## Selection of a crystal by minimum direct gap from crystals of space group Cm

Target: a minimum direct gap of 0.813 eV, within 0.080 eV. Candidates: 16 crystals of space group Cm. Method: PBE+D3(BJ) in GPAW 26.7.0, one candidate per run. All calculations start from structures relaxed earlier with PBE. For each candidate, the mean atomic mass is known in advance. The table lists it.

```
candidate	mean atomic mass (u)
Al4SbAsP2	45.8
Al2Ga5InAs8	69.8
SiGeN2O	28.9
AlGa3Se6	71.0
Al3GaIn2Sb6	92.6
AlGa3S6	42.9
Ga8SbP7	56.0
Al8SbP7	34.7
AlGa2InO6	37.7
Al3GaAs3P	50.8
Al2GaIn3N6	46.0
GaSb2AsP2	75.0
LuGa3O6	48.0
Al2Ga4As3P3	54.2
Cd4SeS3	78.1
ZnCdSn2O6	51.1
```

The search is guided by earlier results for crystals of space group Cm, in which a higher mean atomic mass mostly came with a smaller minimum direct gap.

The first candidate is Al3GaIn2Sb6. Its minimum direct gap comes out as 0.184 eV. The value is too low. The candidate Cd4SeS3 has a lower mean atomic mass, 78.1 u, and its result is 0.874 eV. This crystal is the one sought, and the search stops after two runs.